### A search among crystals of space group F-43m for a given band gap

We look for a crystal among 11 crystals of space group F-43m whose band gap is 2.5 eV, to within 0.1 eV. Each candidate is calculated in turn with HSE06@PBE, using GPAW 26.7.0. Structural relaxation had been done separately, with PBE, prior to the calculations reported here.

Known values of the mean atomic mass for the candidates are collected in this table.

| candidate | mean atomic mass (u) |
|---|---|
| MgGa4CdO8 | 38.8 |
| BaCaYAsO6 | 43.7 |
| KLaMgMoO6 | 39.4 |
| Cd4SiSnO8 | 51.7 |
| Zn2SeS | 60.4 |
| NaSrLaWO6 | 52.9 |
| Hf5SiN8 | 73.8 |
| MgAl4CdO8 | 26.6 |
| CdZnS2 | 60.5 |
| KSrHfBiO6 | 61.0 |
| MgIn4CdO8 | 51.7 |

The choice of candidates is guided by earlier results for crystals of space group F-43m, in which a higher mean atomic mass mostly came with a smaller band gap.

The first candidate is KLaMgMoO6, and its band gap comes out as 3.8 eV.

The result lies above the target. We therefore move to a higher mean atomic mass and calculate NaSrLaWO6 (52.9 u), which yields 4.2 eV.

The step to NaSrLaWO6 increased the distance to the target. Clearly the mean atomic mass does not account for everything, so we continue. To bring the value down, we go to a higher mean atomic mass. The candidate Hf5SiN8, at 73.8 u, gives 2.2 eV.

That is below the target, so we choose CdZnS2, whose mean atomic mass of 60.5 u is lower. It gives 2.3 eV.

The result lies below the target. We therefore move to a lower mean atomic mass and calculate Zn2SeS (60.4 u), which yields 2.4 eV.

Since this is within the tolerance of the target, no further crystals need to be examined.